Let's find which biaxial strain in the (001) plane brings the mean nearest-neighbour distance of TaNb4N5 (Amm2) to 2.192 Å, within 0.001 Å. The calculations use PBEsol in VASP 6.6.1. We can only run the calculation at a fixed set of settings, namely -1.6, -0.8, 0, +0.8 and +1.6 %.

Starting at 0 %, the result is 2.212 Å. The value so far is too high. We know that stretching a crystal usually moves its atoms apart, so the next setting should lie on the side that corrects this. That points to −0.8 %, which gives 2.202 Å. Using a straight line through the two latest runs, we'd expect the target at about −1.60 %. We run the nearest setting, −1.6 %, and get 2.192 Å. That is within the tolerance, so the search ends here, after three runs.

Putting it all together, this table shows each run in the sequence we did them.

```
strain (%)	mean nearest-neighbour distance (Å)
0	2.212
-0.8	2.202
-1.6	2.192
```